The band gap of AlGa2InO6 (Cm) as a function of biaxial strain in the (010) plane

To pin down the biaxial strain in the (010) plane at which AlGa2InO6 (Cm) had a band gap of 2.07 eV, within 0.02 eV, a series of PBE runs was made in GPAW 26.7.0. All crystal structures had been relaxed beforehand using PBEsol. Only a fixed set of settings was available for the simulations: -1.5, -0.75, 0, +0.75 and +1.5 %.

The first run, at 0 %, gave 2.00 eV. The first value was too low. Without knowing which way to move, we ran a second calculation at -0.75 %, which gave 2.07 eV. The value was within the tolerance of the target, which ended the search after two runs.